At which strain along [111] under uniaxial stress does the volume per atom of Hf4BC3 (Pm-3m) reach 12.839 Å³? A deviation of 0.009 Å³ is allowed. The runs use r2SCAN in VASP. The settings at which a calculation may be performed are restricted to 0, +0.8, +1.6 and +2.4 %.

A first calculation at 0 % gives 12.777 Å³.

So far the result was too low. It is known that stretching a crystal usually gives it more volume. That pointed to +0.8 % as the next setting. The run gave 12.834 Å³.

The value is close enough to the target. No further runs are needed.